Finding the strain along [111] under uniaxial stress at which HfN (rock salt) attains a chosen density

The aim here is to find at which strain along [111] under uniaxial stress the density of HfN (rock salt) comes to 13.851 g/cm³, within 0.008 g/cm³. I answer this with HSE06 calculations in the unnamed plane-wave code. Calculations can be carried out only at the following settings: -0.8, 0, +0.8 and +1.6 %.

I began at 0 % and obtained 13.832 g/cm³.

It is known that stretching a crystal usually lowers its density. As my value so far was too low, I moved to −0.8 %, where the calculation gave 13.872 g/cm³.

No available setting reached the target. The neighbouring settings −0.8 % and 0 % gave results on either side of 13.851 g/cm³, but neither fell within the tolerance. The closer of the two was 0 %, with 13.832 g/cm³, and a linear interpolation between them places the target at about −0.38 %.